PBE calculations in the unnamed code are used to find the share of Si replaced by Ge at which the shear modulus of SiSnC2 (R3m) equals 113.72 GPa to within 0.50 GPa. Runs are available at 0, 33.3, 66.7 and 100 % and at no other settings.

A first calculation at 66.7 % returns 107.77 GPa. The value lies below the target. One point does not show the direction of change, so we try 33.3 % next and get 110.83 GPa. At 0 %, the available setting closest to the linear estimate of 2 % from the last two runs, the result is 114.03 GPa. With this result inside the tolerance, we stop after three runs.

The table below lists every run described above, in the order in which it was made.

```
share replaced (%)  shear modulus (GPa)
66.7                             107.77
33.3                             110.83
0                                114.03
```